**Reaching a target transverse strain in NaCoO2 (R-3m) by varying the strain along [1-100] under uniaxial stress**

The aim is to find the strain along [1-100] under uniaxial stress at which the transverse strain of NaCoO2 (R-3m) reaches 0.22 %, within 0.02 %. Calculations with PET-OMat-S in UPET 0.3.1 are used to answer this. Only the settings -1, -0.5, +0.5 and +1 % were available for the runs.

The search begins at +1 %, with a result of -0.23 %. At this point the result is too low. It is known that a crystal that is stretched in one direction usually shrinks across it. This points the search toward -0.5 %, where the value is 0.11 %. From the last two runs, a linear estimate puts the target at about -0.99 %. The closest setting available is -1 %, and there the result is 0.23 %. That value is close enough to the target of 0.22 %, and no further runs are needed.